# Locating the pressure at which Si3GeO8 (C2) attains a given lattice parameter b

We sought the pressure at which the lattice parameter b of Si3GeO8 (C2) reaches 6.3794 Å to within 0.0400 Å, using PBEsol calculations in the unnamed plane-wave code. Runs are available at 0, 4, 8, 12 and 16 GPa and at no other settings.

The first calculation, at 0 GPa, gave 7.0967 Å.

The current result was too high, and given that pressure usually shortens the lattice parameters, the appropriate next setting was 8 GPa. This run returned 6.5299 Å.

From a linear estimate through the last two runs, the target should be reached at roughly 10.1 GPa. At 12 GPa, the closest accessible setting, the value was 6.3970 Å.

With this value inside the tolerance, the search was concluded.